For AlSb (zinc blende), the question is at which biaxial strain in the (001) plane the mean nearest-neighbour distance reaches 2.6735 Å, within 0.0010 Å. Calculations with PBEsol in the unnamed code answer it one run at a time. Only the following settings can be computed: -0.8, 0, +0.8 and +1.6 %.

At 0 %, the starting point, the result is 2.6661 Å.
With the current result too low, physics offers a clear hint: stretching a crystal usually moves its atoms apart. Following that hint, the search moves to +0.8 %, which gives 2.6733 Å.
With this, the target of 2.6735 Å is met within the tolerance, and no further runs are needed.